For HgSnN2 (R3m), we seek the strain along [11-20] under uniaxial stress at which the transverse strain equals -0.415 % within 0.080 %, using PET-MAD-S 1.6 calculations in UPET. For reference, the available settings are -2.4, -1.2, +1.2 and +2.4 %, and no others.

The first run, at +2.4 %, gives -0.902 %.

A value that is too low calls for a change of setting, and a crystal that is stretched in one direction usually shrinks across it. The next choice is +1.2 %, with a result of -0.444 %.

This falls within the tolerance, so the search is complete.